### Finding a target mean nearest-neighbour distance among crystals that contain tantalum

Goal: a mean nearest-neighbour distance of 2.700 Å, to within 0.030 Å. The candidates are 10 crystals that contain tantalum. PBEsol calculations in VASP 6.6.1 are run for one at a time. Known beforehand is the mean atomic mass of each candidate:

| candidate | structure | mean atomic mass (u) |
|---|---|---|
| TaNb5AsP5 | Cm | 72.94 |
| TaBiO4 | I4_1/a | 75.65 |
| TaNb4As5 | C2/m | 92.72 |
| LiTa2BiN4 | I-4m2 | 79.23 |
| LaTa2CuO7 | I-4m2 | 61.49 |
| CsLaTaFeO6 | F-43m | 60.46 |
| TaSi5Ge3C3 | Cm | 47.94 |
| TaCu3SeS3 | R3m | 68.34 |
| TaAl2PO8 | P2 | 32.82 |
| Ta6W | Fmmm | 181.36 |

A rule from earlier results applies to crystals that contain tantalum. Those with a higher mean atomic mass mostly have a larger mean nearest-neighbour distance. So the mean atomic mass guides the choice. We start with LiTa2BiN4. The result is 2.193 Å. That is too low. So a crystal with a higher mean atomic mass comes next: Ta6W, whose mean atomic mass is 181.36 u. It gives 2.796 Å. The value is above the target. Next is TaNb4As5, with a lower mean atomic mass of 92.72 u. It gives 2.610 Å. Summary of the search: three runs in total, and no crystal found. Judging by the results and the guiding rule, the wanted mean atomic mass lies between 92.72 u and 181.36 u. No untried candidate has a value in this interval. Nearest was TaNb4As5, with 2.610 Å.